## Finding the biaxial strain in the (0001) plane that gives AlIn3As4 (R3m) a chosen density

Calculations with CHGNet 0.3.0+D3(BJ), run in the chgnet package, can tell us at which biaxial strain in the (0001) plane the density of AlIn3As4 (R3m) comes to 5.204 g/cm³, within a tolerance of 0.004 g/cm³. The calculations can only be carried out at a fixed set of settings, namely -1.5, -0.75, 0 and +0.75 %.

The search opens at 0 %, with a result of 5.226 g/cm³. The value so far is too high. Since stretching a crystal usually lowers its density, the next setting to try is +0.75 %, on the side this points to. It gives 5.203 g/cm³.

That result lies within the tolerance, and the search ends here, after two runs. Between the calculated points, the exact value of 5.204 g/cm³ would fall at roughly +0.717 %.